## Finding the pressure that gives Ag (fcc) the wanted density

For Ag (fcc), the density should come to 10.43 g/cm³, within 0.03 g/cm³, and the task is to find the pressure that does this. Calculations are made with PET-MAD-S 1.6 in UPET 0.3.1. Runs are possible only at the following settings: 0, 1.5, 3, 4.5 and 6 GPa.

At 0 GPa the result is 10.26 g/cm³. The value so far is too low. Since pressure raises the density, the next run moves to 3 GPa, which gives 10.60 g/cm³. A linear estimate from the last two points puts the target near 1.5 GPa. I run at 1.5 GPa, the closest setting, and get 10.43 g/cm³. The result is within the tolerance, so no further runs are needed. The search took three runs in total.